**Locating a wanted formation energy among crystals that contain zirconium**

This section seeks, among 15 crystals that contain zirconium, a crystal whose formation energy equals -2.1134 eV/atom to within 0.1000 eV/atom, with each candidate calculated in turn using WC as implemented in SIESTA.

As a starting point, the table below collects the mean nearest-neighbour distance of each candidate, as obtained in earlier calculations.

| candidate | mean nearest-neighbour distance (Å) |
|---|---|
| ZrTaSiN (R3m) | 2.316 |
| Zr2Nb2VN5 (R3m) | 2.189 |
| Zr2HfSiO8 (Cm) | 1.923 |
| Zr2HfGeO8 (Cm) | 1.990 |
| ZrGeO4 (P-4m2) | 1.966 |
| Ba3ZrTi2O9 (Cmmm) | 2.149 |
| Zr3Nb5Si8 (Pm) | 2.536 |
| Zr5HfC3N3 (Cm) | 2.293 |
| ZrHf2C3 (I4/mmm) | 2.307 |
| SrCaZr2O6 (Cmmm) | 2.171 |
| Zr2HfN3 (P2/m) | 2.258 |
| KLaZr2O6 (Amm2) | 2.197 |
| Zr3Ti4N7 (C2/m) | 2.144 |
| Mg2ZrO4 (spinel) | 2.017 |
| ZrAlWC (P6_3mc) | 2.329 |

Previous results for crystals that contain zirconium suggest a common trend: where the mean nearest-neighbour distance is larger, the formation energy is mostly higher as well, and the search draws on this.

The first candidate is SrCaZr2O6, and its formation energy is calculated to be -3.5378 eV/atom. The result lies below the target, so the next candidate should have a larger mean nearest-neighbour distance. This is ZrAlWC, whose mean nearest-neighbour distance is 2.329 Å, and it yields -0.4478 eV/atom. Drawing a straight line through the two most recent results places the target near a mean nearest-neighbour distance of 2.244 Å, so Zr2HfN3, the closest of those left at 2.258 Å, is calculated next and yields -2.1658 eV/atom. It follows that this is the crystal being looked for, found after three runs.